Target minimum direct gap of LaTiAlPbO6 (P4_2/mmc) and the biaxial strain in the (001) plane that yields it

This section determines the biaxial strain in the (001) plane that gives LaTiAlPbO6 (P4_2/mmc) a minimum direct gap of 2.193 eV, within 0.008 eV, from PBEsol calculations in VASP. The available settings are limited to -3, -2, -1 and 0 %.

The search begins at 0 %, which gives 2.294 eV. The result at the extreme setting exceeds the target, which leaves settings on a single side. Of these, -2 % is the next to run, and it returns 2.210 eV. We extend the step to -3 %, since the last change is in the right direction but insufficient. The result is 2.168 eV. Between -3 % and -2 %, two adjacent settings, the result passes the target of 2.193 eV, but neither run lands within the tolerance. We report -2 % as the closest, with 2.210 eV. Linear interpolation places the target at about -2.4 %.

We summarize all of these runs in the table below, listed in the order in which they ran.

```
strain (%)  minimum direct gap (eV)
0                             2.294
-2                            2.210
-3                            2.168
```